**Search for the pressure at which Na2O (antifluorite) reaches a given volume per atom**

At which pressure does the volume per atom of Na2O (antifluorite) reach 12.025 Å³, within 0.100 Å³? Calculations with PBE+D3(BJ) in GPAW answer this. Each run must use one of the following settings: 0, 5, 10 and 15 GPa.

At 0 GPa, the first calculation gives 13.782 Å³. It is known that pressure lowers the volume per atom. As the value so far is too high, 5 GPa is chosen next and yields 12.729 Å³.

The linear estimate from the last two runs is about 8.3 GPa. The next run uses the nearest available setting, 10 GPa, and gives 11.989 Å³. With this result inside the tolerance, the search for 12.025 Å³ is complete.